# Searching films with (10-10) faces for a wanted ionisation energy

We look for an ionisation energy of 5.84 eV, to within 0.04 eV, among 10 films with (10-10) faces, calculating the candidates one by one with PBE in CP2K 2026.2.

The table below gives the band gap for each candidate, as obtained in earlier calculations.

| candidate | crystal structure | film | band gap (eV) |
|---|---|---|---|
| ZnS(10-10) | P6_3mc | 4.4 Å | 0.70 |
| Al3GaIn2N6(10-10) | P31m | 14.8 Å | 1.30 |
| GeSn(10-10) | P-3m1 | 3.8 Å, H-capped | 0.40 |
| K2PtF6(10-10) | P-3m1 | 10.2 Å | 2.51 |
| AlGa2In3N6(10-10) | P31m | 10.1 Å | 0.85 |
| AlIn5N6(10-10) | P31m | 5.3 Å | 0.29 |
| Pb6SeS5(10-10) | P-3m1 | 7.4 Å | 0.94 |
| GaIn5P6(10-10) | P31m | 12.5 Å | 1.19 |
| MgZn3O4(10-10) | – | 11 Å, Mg at the surface | 1.24 |
| HfSiO4(10-10) | P6_3mc | 5.1 Å | 4.67 |

Within films with (10-10) faces, earlier results show the band gaps and ionisation energies mostly rising together, with a larger band gap usually meaning a higher ionisation energy. This is what guides our choice.

Al3GaIn2N6(10-10) goes first, with an ionisation energy of 5.21 eV. Since this falls short, the next candidate should have a larger band gap. We take K2PtF6(10-10), with 2.51 eV, and get 5.82 eV. So this is the crystal in question, and no further candidates need to be checked.